**The band gap of crystals that contain nitrogen and the choice of a crystal**

Calculations with SCAN in GPAW, one candidate at a time, are to find which of 10 crystals that contain nitrogen has a band gap of 1.04 eV within 0.20 eV. All structures used here had previously been relaxed with PBEsol.

The table gives the known mean atomic mass of each candidate.

```
candidate        mean atomic mass (u)
ZnSiN2 (R3m)                       30
ZnSnN2 (R3m)                       53
In3P2N (P3m1)                      70
HfN (rock salt)                    96
AlBPN (R3m)                        21
NaCNO (R3m)                        16
Y2AlInN4 (P3m1)                    47
ZnGeN2 (R3m)                       42
AlN (rock salt)                    20
InAlN2 (Pm)                        42
```

In crystals that contain nitrogen, as earlier results show, the band gap mostly falls as the mean atomic mass rises, being smaller where the mean atomic mass is higher, and the choice follows this.

1. First, NaCNO is calculated, giving 4.87 eV.
2. Too high. Moving to a higher mean atomic mass, the next candidate is In3P2N (70 u), which gives 0.00 eV.
3. The last two results, joined by a straight line, point to a mean atomic mass of about 58 u. Of the remaining crystals, ZnSnN2, with 53 u, is closest and gives 0.00 eV.
4. Since the result is too low, ZnGeN2 is taken next, with its lower mean atomic mass of 42 u. It gives 0.00 eV.
5. This result is too low, so a crystal with a lower mean atomic mass is taken next: ZnSiN2, with a mean atomic mass of 30 u. It gives 1.08 eV.

This crystal matches the target, and the search ends here.